Using SevenNet-0 in SevenNet 0.13.0, we calculate the lattice parameter c of Ca4Sb2O (I4/mmm) at several values of the share of Sb replaced by Bi until it reaches 16.412 Å, within 0.010 Å. Calculations are available only at 0, 25, 50, 75 and 100 %, so the answer has to be chosen from among these settings.

We begin at 50 % and obtain 16.481 Å. That lies above the target. To learn which way to move, we add a run at 0 %, which gives 16.328 Å. On a straight line through the last two points, the target lies at about 27 %. The closest setting we can use is 25 %, and there the result is 16.413 Å. The result agrees with 16.412 Å to within the tolerance, and no further runs are needed.